To find a crystal among 9 crystals that contain niobium with a Debye temperature of 391.70 K, within 10.00 K, the candidates were calculated one by one with PET-OMat-S, using UPET.

The table below lists the mean nearest-neighbour distance of the candidates, as obtained in earlier calculations.

| candidate | structure | mean nearest-neighbour distance (Å) |
|---|---|---|
| TaNb2V3N6 | P-6 | 1.994 |
| Hf2Ti2NbN5 | I4mm | 2.177 |
| Nb2MnFe | P4/mmm | 2.658 |
| NbZn2Fe | P4/mmm | 2.658 |
| Zr2Nb2MoC5 | R-3m | 2.262 |
| Ta2NbB2 | P4/mbm | 2.239 |
| TiNbSiGe | Cm | 2.611 |
| NbPbO3 | cubic perovskite | 2.225 |
| Ti5Nb2NiSi8 | Pm | 2.467 |

Earlier results for crystals that contain niobium showed that those with a larger mean nearest-neighbour distance mostly had a lower Debye temperature, and this guided the choice of candidates.

For the first candidate, Hf2Ti2NbN5, the calculation gave a Debye temperature of 549.87 K. The value exceeded the target, and Ti5Nb2NiSi8, whose mean nearest-neighbour distance of 2.467 Å was larger, was calculated next. It gave 440.13 K. Based on a linear estimate from the last two results, the target corresponded to a mean nearest-neighbour distance of about 2.595 Å. Next came TiNbSiGe, the nearest remaining candidate (2.611 Å), which gave 395.30 K. The search therefore ended with this crystal, which came within the tolerance of the target.